A density of 5.696 g/cm³, within 0.008 g/cm³, is targeted for MnB2 (P6/mmm) by varying the strain along [0001] under uniaxial stress. All runs were made in the unnamed code with PBEsol. Apart from -1.2, 0, +1.2 and +2.4 %, no settings are accessible to the runs.

Starting at 0 %, the result is 5.720 g/cm³. The value so far is too high. Since stretching a crystal usually lowers its density, the next run uses +1.2 %, which gives 5.678 g/cm³. Between the adjacent settings 0 % and +1.2 %, the result passes through the target of 5.696 g/cm³, but both values miss it by more than the tolerance. The best available setting is therefore +1.2 %, with 5.678 g/cm³. A linear estimate puts the crossing at about +0.7 %.